Finding the thickness of a film with (0001) faces that gives Al2O3 (R-3c) the wanted electron affinity

The question was at which thickness of a film with (0001) faces the electron affinity of Al2O3 (R-3c) comes to 1.872 eV, within 0.020 eV. I answered it by calculations with PBE in Quantum ESPRESSO. Please keep in mind that the runs are restricted to 4.4, 8.7, 13.1 and 17.5 Å.

At 17.5 Å, the first calculation gave 1.748 eV. 13.1 Å was tried next, because the first run, made at the end of the range of settings, gave a value that was too low and left candidates on one side only. It gave 1.777 eV. This was a step in the right direction but not a sufficient one, so I went on to 8.7 Å. It gave 1.866 eV. As this is within the tolerance, no further runs were needed. The search took three runs in total.